MoH3F3 (R3m): finding the pressure that gives a chosen band gap

For MoH3F3 (R3m) I wanted the pressure at which the band gap reaches 2.59 eV, within 0.01 eV. I searched for it with rev-vdW-DF2 calculations in VASP. Runs can be done at 0, 4, 8 and 12 GPa and at no other setting.

I began with a run at 8 GPa and got 2.53 eV. The result lies below the target, but one run says nothing about the direction, so I added a run at 12 GPa. That gave 2.59 eV. Since this lies within the tolerance, no further runs were needed. The search took two runs in total.